Matching a target ionisation energy among films with (010) faces that contain chlorine

Which of 11 films with (010) faces that contain chlorine has an ionisation energy of 7.5 eV, within 0.1 eV? The ionisation energy is calculated for one candidate at a time with PBEsol in GPAW 26.7.0.

Earlier calculations provide the band gap of every candidate. The table shows them.

```
candidate        crystal structure                               film  band gap (eV)
Zn2NCl(010)                 Pna2_1                              3.6 Å            1.9
Sr2Ca2H7Cl(010)                  –            14 Å, Cl at the surface            3.0
Li4BrCl3(010)                 C2/m                              9.1 Å            4.7
Na2Ag3Cl5(010)                C2/m                              5.9 Å            2.0
SrCl2(010)                    Pnnm                             10.0 Å            5.0
Sr2CN2Cl2(010)                C2/m                              6.3 Å            3.1
Sr2BrCl3(010)                    –            13 Å, Br at the surface            4.5
Na2MnCl4(010)                 Pbam                             17.6 Å            1.8
Si2Ge2Cl(010)                    –  13 Å, H-capped, Cl at the surface            0.3
CaCl2(010)                    Pnnm                             16.0 Å            5.2
K3Na2Cl5(010)                 Immm                              6.1 Å            5.0
```

In films with (010) faces that contain chlorine, band gap and ionisation energy mostly rise together, according to earlier results. So a larger band gap points to a higher ionisation energy. This guides the choice.

First comes Zn2NCl(010), with an ionisation energy of 5.8 eV. The value is too low. So the next pick is Sr2BrCl3(010), whose band gap is larger, at 4.5 eV. It gives 7.2 eV. The result is below the target, so a crystal with a larger band gap comes next. This is SrCl2(010), with 5.0 eV. Its result is 7.5 eV. With 7.5 eV, SrCl2(010) meets the target of 7.5 eV.